Goal: find the pressure at which the band gap of ZnS (zinc blende) reaches 2.212 eV, within 0.020 eV. Calculations with PBEsol in VASP answer this. We can run at 0, 1.5, 3 and 4.5 GPa, nothing in between.

First run at 1.5 GPa gives 2.166 eV. This falls short, and the right direction is not yet known. A second run at 4.5 GPa gives 2.312 eV.

Following a straight line through the last two runs, about 2.4 GPa should hit the target. At 3 GPa, the nearest setting available, the result is 2.241 eV. No available setting gives 2.212 eV within the tolerance. Between the neighbours 1.5 GPa and 3 GPa it would be reached at about 2.4 GPa, judging by a straight line through their results. Closest run: 3 GPa, 2.241 eV.